Candidates among crystals that contain bismuth for a set band gap

The search covers 10 crystals that contain bismuth. The goal is a band gap within 0.100 eV of 3.414 eV, computed with HSE06 in the unnamed code for one candidate after another.

Known values of mean atomic mass for all candidates:

```
candidate             mean atomic mass (u)
LaBiO4 (C2/c)                         68.6
AlGa3Bi3N (Pmm2)                     109.6
GaCdBiTe (R3m)                       129.7
In2BiSb (P-4m2)                      140.1
Al2GaCd3Bi3Te3 (Cm)                  122.6
Lu2VBiO8 (I-4)                        61.5
Ba2Na4SrCaBi4 (C2/m)                 110.9
LaZnAuBi2 (P3m1)                     163.8
BiVO4 (I4_1/a)                        54.0
AuBi (NiAs type)                     203.0
```

The choice follows a trend from earlier results for crystals that contain bismuth: where the mean atomic mass is higher, the band gap is mostly smaller.

We begin with Al2GaCd3Bi3Te3. Its band gap comes out as 0.185 eV. To raise the value, the next choice has a lower mean atomic mass: BiVO4, with 54.0 u, giving 3.413 eV. With this result, the crystal fits the target of 3.414 eV, and no further candidates are needed. The search took two runs.